Calculations with PBE in SIESTA 5.4.2 are used to find, among 12 crystals of space group Cmmm, a crystal whose mean nearest-neighbour distance equals 2.547 Å to within 0.030 Å. Only one candidate is calculated at a time. The candidates are listed below together with their mean atomic masses, which are known in advance.

```
candidate	mean atomic mass (u)
ZrSnO4	46
AgPt3	173
HfSiSe4	87
ZrSi	60
Ni3RuSi8	42
RuSnS4	58
Fe2CoCu	59
TiTaSi2	71
TiAlW4	135
NbW	138
Cs3RbCl4	78
TaPO4	46
```

Among crystals of space group Cmmm, earlier results indicate that the mean nearest-neighbour distance is mostly larger where the mean atomic mass is higher. This trend was used in selecting candidates. The search is started with TiAlW4, which gives 2.722 Å. As the value exceeds the target, a candidate with a lower mean atomic mass is chosen, namely HfSiSe4 (87 u), which yields 2.549 Å. As this value lies within the tolerance of the target, the search among the crystals was concluded with this candidate.